At which share of In replaced by Ga does the volume per atom of In2O3 (R-3c) reach 11.47 Å³, to within 0.20 Å³? Calculations with PBEsol in ABINIT can answer that. Here the choice is restricted: a run can be set up at 0, 25, 50, 75 and 100 %, but nowhere else.

A first calculation is made at 25 %. It returns 11.93 Å³.

Too high, then. To learn which way the value moves, a second calculation at 75 % follows, and it yields 10.40 Å³.

The last two points, joined by a straight line, suggest about 40 %. Taking the nearest setting, 50 %, the result is 11.04 Å³.

No available setting hits the target. Between the neighbouring settings 25 % and 50 %, the results bracket 11.47 Å³ without either being close enough. Of the pair, 50 % comes nearest, at 11.04 Å³. Drawing a straight line between the two results suggests the target would be met at about 38 %.